Net spin moment per atom across crystals that contain manganese: search for a target value

Using SIESTA 5.4.2 with PBE, candidates from 11 crystals that contain manganese are calculated one by one until one has a net spin moment per atom of 0.5 μB within 0.1 μB. Relaxation of the structures had been done with PBEsol ahead of these runs.

Earlier calculations give the density of states near the Fermi level of each candidate:

| candidate | structure | DOS within 0.2 eV of the Fermi level (states/eV per atom) |
|---|---|---|
| MnAs | Pnma | 0.6 |
| MnAl2ReSn2 | P-4m2 | 0.3 |
| La2TiMnO6 | Fm-3m | 0.3 |
| MnFe2 | P-3m1 | 1.2 |
| MnMo | Cmmm | 0.9 |
| Mn3Ni3AsP2 | P-6 | 0.6 |
| MnPd3 | Cu3Au type | 0.9 |
| Mn3Co3Sn2 | P-4m2 | 1.0 |
| NbMnSi2 | P2_1 | 0.6 |
| LaMnZn2 | P4/mmm | 0.8 |
| MnCrB7C | Pm | 0.3 |

Earlier results for crystals that contain manganese show that those with a higher density of states near the Fermi level mostly have a larger net spin moment per atom. This guides the choice.

With LaMnZn2 as the starting point, the result is 0.8 μB.

Above target, so the search moves to a lower density of states near the Fermi level: MnAs at 0.6 states/eV per atom gives 0.8 μB.

Since the result exceeds the target, MnAl2ReSn2 follows, with a lower density of states near the Fermi level of 0.3 states/eV per atom, and yields 0.5 μB.

This is the crystal that was looked for. It meets 0.5 μB, and the search needed three runs.